Screening crystals of space group I-4m2 for a given mean nearest-neighbour distance

Among 13 crystals of space group I-4m2, one is sought whose mean nearest-neighbour distance equals 2.61 Å to within 0.04 Å. Calculations with TPSS in VASP are made for a single candidate at a time. Each candidate's mean atomic mass is known beforehand and is given in the table below.

| candidate | mean atomic mass (u) |
|---|---|
| Al2InP3 | 43.62 |
| Al2InSb3 | 89.01 |
| AlGa2SbAs2 | 73.01 |
| In3SbP2 | 88.03 |
| Ga3As2N5 | 42.90 |
| SrGaCuP2 | 56.57 |
| NbSi2BiO8 | 40.50 |
| Bi2AsSeCl | 121.46 |
| Ge3SnPb2 | 125.17 |
| Al2Ga3As5 | 63.77 |
| Al2InAs3 | 65.59 |
| MnSe | 66.95 |
| Si2BiSbO8 | 42.91 |

Among crystals of space group I-4m2, a higher mean atomic mass has mostly gone with a larger mean nearest-neighbour distance in earlier results. This trend is used to choose which candidate to try.

The first candidate is AlGa2SbAs2, whose mean nearest-neighbour distance comes out at 2.52 Å.

The result lies below the target. The next choice, In3SbP2, has a higher mean atomic mass of 88.03 u and gives 2.64 Å.

With this the search is complete after two runs: this is the crystal required.